La3Al2FeO9 (P4/mmm): strain along [001] under uniaxial stress needed for a chosen transverse strain

For La3Al2FeO9 (P4/mmm), the strain along [001] under uniaxial stress is varied until the transverse strain is -0.28 % within 0.05 %. Each run is a PBEsol calculation in GPAW 26.7.0. Runs are possible only at -2, -1, +1 and +2 %.

The first run, at -2 %, gives 0.53 %. Next run: +1 %, chosen because the value is too high and a crystal that is stretched in one direction usually shrinks across it. It gives -0.25 %. Close enough to -0.28 %, and the search stops here.